Which biaxial strain in the (001) plane gives Zr2TiWSi4 (Pm) a mean nearest-neighbour distance of 2.530 Å, within 0.003 Å? Calculations with r2SCAN in VASP settle this. Only 0, +0.75, +1.5 and +2.25 % are available as settings for the runs.

We begin with 0 %, which gives 2.525 Å.
So far the result is too low. We know that stretching a crystal usually moves its atoms apart, so the next run uses +0.75 % and gives 2.538 Å.
Between 0 % and +0.75 % there is no further setting to try, and neither result falls within the tolerance of the target. The best we have is 0 %, which gives 2.525 Å. Interpolating linearly, 2.530 Å would lie at about +0.29 %.